For Lu3ScSb4 (Pm-3m), the strain along [111] under uniaxial stress that gives a density of 8.00 g/cm³, within 0.01 g/cm³, is sought with r2SCAN calculations in VASP 6.6.1. The search is limited to runs at -3, -1.5, 0, +1.5 and +3 %.

At +1.5 %, the result is 7.97 g/cm³. It is known that stretching a crystal usually lowers its density. With the current value too low, the next setting is -1.5 %, giving 8.03 g/cm³. On a straight line through the last two points, the target lies at about 0.0 %. A run at the nearest setting, 0 %, gives 8.00 g/cm³. The result lies within tolerance, and the search is complete after three runs.